# Target ionisation energy in films that contain nitrogen

Goal: find, among 15 films that contain nitrogen, a crystal whose ionisation energy is within 0.100 eV of 6.926 eV. The ionisation energy of each candidate is calculated separately with PBE in CP2K. Earlier calculations already provide the band gap for each candidate. These values are:

```
candidate,crystal structure,film,band gap (eV)
Sc3AlN4(010),C2/m,6.2 Å,1.1
AlGaAsN(11-20),P3m1,3.5 Å,2.2
LiZnN(110),half-Heusler,7.0 Å,0.5
SiGeN2O(100),P2_1,9.7 Å,2.8
TaNO(010),P2_1/c,10.1 Å,0.7
ZnGeN2(010),Pna2_1,9.7 Å,1.6
In5As2P2N(11-20),R3m,8.3 Å,0.7
Sc3InN4(010),P2_1/m,6.5 Å,1.0
Ca2HN(11-20),P-3m1,5.3 Å,0.8
Si2Ge2SbN3O2(100),–,"10 Å, Sb at the surface",1.0
Sc4InN5(100),I4/m,7.2 Å,1.7
GaAlN2(100),Pmn2_1,9.5 Å,2.3
AlIn5N6(10-10),P31m,5.3 Å,0.3
Ga5In3As2N10(11-20),–,"8 Å, As at the surface",1.2
NbNO(110),I4_1md,4.2 Å,1.1
```

Earlier results for films that contain nitrogen show that those with a larger band gap mostly have a higher ionisation energy. This guides the choice of candidates.

The search begins with Ca2HN(11-20), which gives 2.539 eV.

That is too low, so a crystal with a larger band gap comes next: GaAlN2(100), with a band gap of 2.3 eV. It gives 5.862 eV.

The last two results, on a straight line, place the target near a band gap of 2.8 eV. We take SiGeN2O(100), the closest of the rest at 2.8 eV, and obtain 6.910 eV.

Result: SiGeN2O(100), with 6.910 eV, meets the target of 6.926 eV.